The task is to find the pressure that brings the lattice parameter a of Pb (fcc) to 4.91 Å, within 0.01 Å, using MEAM in LAMMPS 22 Jul 2025. Before guessing, remember that the setting can only be 0, 1, 2 and 3 GPa, because those are the runs we are able to do.

Our first run is at 0 GPa, and it returns 4.95 Å. We are too high at this point. The physics helps here: pressure usually shortens the lattice parameters. So we move to 2 GPa, and that gives 4.88 Å. A straight line through the last two runs hits the target at about 1.1 GPa. The nearest available setting is 1 GPa, and there we get 4.91 Å. That is within the tolerance, so we stop.